Solution: choosing one of the crystals that contain manganese by its volume per atom

I search 10 crystals that contain manganese for a volume per atom of 15.10 Å³, allowing 0.20 Å³. One candidate at a time, I compute the volume per atom with PBE+U in VASP 6.6.1. The mean atomic mass of each candidate is already known and listed below.

```
candidate	structure	mean atomic mass (u)
Sr2LiMn3O6	Fmmm	36.92
Hf2MnTl2F14	C2/m	57.19
NaMnAlF6	P321	24.32
Mg2MnCr2O8	Pmn2_1	25.81
Mn3NiAg2O8	P6_3mc	40.52
Ti3MnO7	P2_1/m	28.23
LiMnCoF6	P321	26.09
SrPr2MnO5	I4/mcm	56.04
Na2Mn2F7	Imm2	26.26
Mn2CoBiO6	Cmc2_1	47.38
```

In earlier results for crystals that contain manganese, the volume per atom is mostly larger when the mean atomic mass is higher. This tells me which candidate to try. The first candidate is NaMnAlF6. Its volume per atom is 12.50 Å³. The result is below the target. Next I try Mn2CoBiO6, whose mean atomic mass is higher (47.38 u), and obtain 12.66 Å³. Since that falls short, I pick Hf2MnTl2F14, with the higher mean atomic mass of 57.19 u. Its result is 16.51 Å³. I draw a straight line through the last two results. It meets the target at a mean atomic mass near 53.60 u, so I take SrPr2MnO5, with 56.04 u, and get 15.24 Å³. This is the crystal I was looking for, found after four runs.